This search looks for the pressure that brings the lattice parameter b of Fe3CoNi2 (Pmmm) to 3.5338 Å within 0.0020 Å. All runs use PBE in the unnamed plane-wave code. For now, the runs are limited to the settings 0, 2.5, 5 and 7.5 GPa.

A first run at 0 GPa comes out at 3.5474 Å. At present the value is too high. Physics tells us that pressure usually shortens the lattice parameters, so 5 GPa comes next. Its result is 3.5229 Å. Next, 2.5 GPa is chosen as the setting nearest to 2.8 GPa, where a straight line through the last two runs meets the target. It gives 3.5338 Å. Here the result falls within the tolerance around the target 3.5338 Å, and the search ends.